We look for a volume per atom of 24.841 Å³, within 0.400 Å³, among 10 crystals of space group R3m that contain bromine. Each candidate is calculated separately. The method is PBE+D3(BJ), the unnamed program.

Each candidate's mean atomic mass is known in advance. It is listed below.

| candidate | mean atomic mass (u) |
|---|---|
| ZnCuAsBr | 70.9 |
| Zn2PBr | 60.4 |
| Cd2AsBr | 94.9 |
| Hg2BrN | 123.8 |
| Zn2BiBr | 104.9 |
| Zn2SbBr | 83.1 |
| Hg2AsBr | 139.0 |
| TaAsBr | 111.9 |
| MoPBr | 68.9 |
| Zn2AsBr | 71.4 |

We choose the next candidate with a rule from earlier results. For crystals of space group R3m that contain bromine, the volume per atom is mostly larger when the mean atomic mass is higher.

First we calculate Cd2AsBr. Its volume per atom is 30.805 Å³.

This is too high. So we pick a crystal with a lower mean atomic mass: MoPBr, with 68.9 u. It gives 18.154 Å³.

A linear estimate through the two most recent results gives a mean atomic mass of about 82.6 u. Of the candidates still available, Zn2SbBr lies nearest at 83.1 u, and its result is 28.641 Å³.

The straight line through the last two results reaches the target at a mean atomic mass of about 78.0 u, and Zn2AsBr (71.4 u) is closest among those left. It gives 25.001 Å³.

The result is close enough to 24.841 Å³, and the search stops here.